At which strain along [1-100] under uniaxial stress does the band gap of Al5GaN6 (P31m) equal 3.65 eV, within 0.01 eV? PBE calculations in Quantum ESPRESSO are used to answer this. Runs are available at -1, -0.5, 0, +0.5 and +1 % and at no intermediate or further settings.

The first run, at +1 %, gives 3.52 eV. The first run used a setting at one end of the available range, and the result was too low. Only settings on one side are therefore left, and 0 % was run next. It gave 3.59 eV. The straight line through the two most recent results crosses the target at about -0.86 %. At -1 %, the nearest setting available, the result is 3.65 eV. The result is within the tolerance, which ends the search. In total, three runs were needed.

The following table gives every run described above, in the order performed.

```
strain (%)	band gap (eV)
1	3.52
0	3.59
-1	3.65
```